I wanted to find the biaxial strain in the (001) plane at which KFeSe2 (C2/c) has an in-plane stress of 0.81 GPa, give or take 0.10 GPa, and used PBE in VASP 6.6.1 to get there. I can only run the calculations at -3, -1.5, +1.5 and +3 %, so the answer has to come from one of those settings.

At -1.5 % the first calculation gives -0.53 GPa. The result so far is too low, and more stretching needs more tensile stress. That points to +3 %, and the run there gave 0.79 GPa. That meets the target within the tolerance, after two runs.